This brief searches 12 crystals of space group Pmm2 for a maximum atomic spin moment of 3.7 μB within 0.1 μB. Candidates are calculated one by one with PBE in VASP 6.6.1. Below is the mean nearest-neighbour distance of each candidate, taken from earlier calculations.

\begin{tabular}{lr}
\hline
candidate & mean nearest-neighbour distance (Å) \\
\hline
CoNiPt2 & 2.54 \\
MnCoNi3Pd3 & 2.59 \\
FeCoPd2 & 2.63 \\
RbTiSeO & 2.31 \\
Co2Ni2CuPd3 & 2.54 \\
MnFe2CoNi8 & 2.49 \\
Co2NiRu & 2.53 \\
Zr2HfMoO8 & 2.09 \\
CoNiCuPd & 2.51 \\
Zr2HfVO8 & 2.03 \\
MnCoNi6 & 2.47 \\
KTiSeO & 2.27 \\
\hline
\end{tabular}

In crystals of space group Pmm2, as earlier results show, a larger maximum atomic spin moment mostly accompanies a larger mean nearest-neighbour distance. The search uses this as a guide. Candidate one is MnCoNi6: 3.2 μB. The result falls short, so a larger mean nearest-neighbour distance is tried: MnCoNi3Pd3, at 2.59 Å, gives 3.7 μB. This crystal is the one sought, and the search ends.